Al5GaAs2P4 (Cm): the share of P replaced by C required for a given maximum gap near the Fermi level

The question was at which share of P replaced by C the maximum gap near the Fermi level of Al5GaAs2P4 (Cm) reaches 1.360 eV, within 0.050 eV. It was answered by calculations with mBJ in VASP. Before these calculations, the structures were relaxed with r2SCAN. The answer has to be looked for among 0, 8.33, 12.5 and 25 %, since runs are possible at these settings only.

A value of 2.146 eV was obtained from the first run, at 8.33 %. Too high a value was obtained, and one run does not show which way to go. A second run at 25 % gave 1.389 eV. This lies within the tolerance, and the search was stopped after two runs.